The question to be answered is which of 16 films that contain vanadium has an ionisation energy of 7.04 eV, within 0.10 eV. The ionisation energy is calculated for one candidate at a time with PBEsol in VASP. The table below lists the band gap of the candidates, taken from earlier calculations.

```
candidate      crystal structure                     film  band gap (eV)
V2Zn2O7(110)                C2/m                   10.1 Å           2.27
Sr2ScVO6(100)               I4/m                    8.3 Å           1.63
Hf3V2O10(001)                  –    8 Å, V at the surface           0.70
MgV2O6(010)                 C2/m                    5.2 Å           2.57
VTlO3(010)                  Pbcm                   16.4 Å           2.64
Ti3V2O10(001)                  –    7 Å, V at the surface           0.23
V2Cd2O7(110)                C2/m                    5.4 Å           2.57
V2SeO4(010)                    –  12 Å, Se at the surface           0.78
ScVO4(101)                I4_1/a                    4.4 Å           3.21
NbVO5(010)                    Cm                    9.2 Å           1.64
TaVCdO6(010)                  Cm                    5.5 Å           2.00
NaVO3(001)                  C2/c                   11.1 Å           2.95
VGaC2(11-20)                 R3m                    8.2 Å           0.46
LaVO4(110)              I4_1/amd                    7.9 Å           2.91
Ca2VN3(001)                 C2/c                   11.5 Å           1.58
V2CdO6(010)                 C2/m                    7.1 Å           2.26
```

Earlier results for films that contain vanadium show that those with a larger band gap mostly have a higher ionisation energy. This is used to guide the choice of the next candidate. A first calculation is made for Hf3V2O10(001), giving 4.83 eV. A value below the target calls for a crystal with a larger band gap. The choice falls on MgV2O6(010) (2.57 eV), which yields 7.66 eV. A straight-line estimate gives a band gap of approximately 2.16 eV for the target. Of the candidates left, V2CdO6(010) lies nearest, at 2.26 eV, and a value of 7.00 eV is found. The search is concluded here, as this crystal gives the required value.